This search looks for the share of Bi replaced by Sb that brings the volume per atom of Bi6Te5Se (P3m1) to 32.830 Å³ (tolerance 0.100 Å³). Calculations use PBE+D3(BJ) in Quantum ESPRESSO. The available settings are limited to 0, 16.7, 66.7, 83.3 and 100 %, and the answer must be sought among these.

Run 1 at 83.3 % gives 30.737 Å³. That is too low, and one run doesn't show which way to go, so we tried 66.7 % next. It gives 31.190 Å³. The linear estimate says about 7 %. We ran the nearest available setting, 0 %, and got 32.869 Å³. This falls within the tolerance of the target, and the search ends after three runs.